The goal is the pressure that brings the mean nearest-neighbour distance of Ba3MgNb2O9 (P-3m1) to 2.1617 Å, with a tolerance of 0.0020 Å. The runs use r2SCAN in VASP 6.6.1. We can run calculations only at 0, 2.5, 5, 7.5 and 10 GPa.

The first run, at 0 GPa, gives 2.1651 Å. The current result is too high, and pressure usually brings the atoms closer together. The next run therefore uses 2.5 GPa and yields 2.1562 Å. Between 0 GPa and 2.5 GPa there is no further setting, and the target of 2.1617 Å sits between their results. Neither is within the tolerance. The search reports 0 GPa as the closest, at 2.1651 Å, and estimates by a straight line that the target lies near 1.0 GPa.